This page tracks a search through 9 crystals of space group Pm for a Young's modulus of 182.28 GPa within 5.00 GPa, with each candidate calculated separately in Quantum ESPRESSO 7.5 at the PBE level. For each candidate, the volume per atom is known from earlier work, and the table below summarises it.

| candidate | volume per atom (Å³) |
|---|---|
| MgZn2CdO4 | 13.36 |
| AlGaIn2N4 | 13.48 |
| KNaH2S2 | 21.39 |
| Al2AsP | 22.16 |
| ScAl2InN4 | 12.89 |
| Al2Ga2Sb2AsP | 25.98 |
| SrPbS2O6 | 15.05 |
| Al2GaInN4 | 12.14 |
| BaTiSO2 | 18.55 |

Since earlier results for crystals of space group Pm show that those with a larger volume per atom mostly have a lower Young's modulus, we let the volume per atom guide which candidate comes next. For Al2AsP, the first candidate, the calculation yields 109.01 GPa. Below target. The next choice is BaTiSO2, with a smaller volume per atom of 18.55 Å³. Its result is 72.66 GPa. For BaTiSO2 the result went away from the target despite its volume per atom, a reminder that the rule of thumb is only rough. The search continues. Because the result is too low, we choose Al2GaInN4 next, whose volume per atom of 12.14 Å³ is smaller. Its value is 234.71 GPa. The linear estimate from the last two results is a volume per atom of about 14.21 Å³, so we take AlGaIn2N4, whose volume per atom of 13.48 Å³ is nearest among those left. It gives 185.41 GPa. This crystal therefore fulfils the search, which ends after four runs.